Calculations with PBEsol in FLEUR MaX-R8.1 are used to locate the biaxial strain in its plane at which the minimum direct gap of GaInSeS (single layer) equals 2.11 eV to within 0.01 eV. All calculations used structures relaxed beforehand with r2SCAN. Runs are available only at -0.75, 0, +0.75 and +1.5 %.

The search starts at +0.75 %, where the value is 2.17 eV. Too high, but one run gives no direction. A second run at +1.5 % yields 2.11 eV. This is within the tolerance, and the search ends.